A crystal with a target ionisation energy among films that contain barium

To find which of 9 films that contain barium reaches an ionisation energy of 6.561 eV (within 0.100 eV), I ran PBE in Quantum ESPRESSO 7.5 on one candidate after another.

Here is the band gap for each candidate, taken from earlier calculations:

| candidate | crystal structure | film | band gap (eV) |
|---|---|---|---|
| BaClF(100) | P4/nmm | 11.1 Å | 4.896 |
| BaSr2CaO4(11-20) | – | 8 Å, Ca at the surface | 1.906 |
| BaCl2(110) | fluorite | 15.5 Å | 4.777 |
| BaSrH4(101) | P4/mmm | 14.1 Å | 1.300 |
| BaCaZr2O6(100) | Imm2 | 8.9 Å | 3.538 |
| BaCd2Sb2(11-20) | P-3m1 | 7.3 Å | 0.459 |
| Ba2CaMoO6(110) | Fm-3m | 9.0 Å | 1.945 |
| BaCSNCl(010) | P2_1/m | 9.3 Å | 4.042 |
| BaSrCl2F2(110) | Imma | 6.5 Å | 5.004 |

Earlier results for films that contain barium suggest that the ionisation energy is mostly higher when the band gap is larger. That guided my choice.

For Ba2CaMoO6(110), my first candidate, the ionisation energy is 5.156 eV. The value is too low, so BaCaZr2O6(100) is tried next for its larger band gap of 3.538 eV. It gives 5.853 eV. To bring the value up, BaCl2(110) is chosen for its larger band gap (4.777 eV). Result: 6.166 eV. That is too low. The next candidate has a larger band gap. It is BaSrCl2F2(110), at 5.004 eV, and it gives 6.515 eV. This is the one, and the search ends here.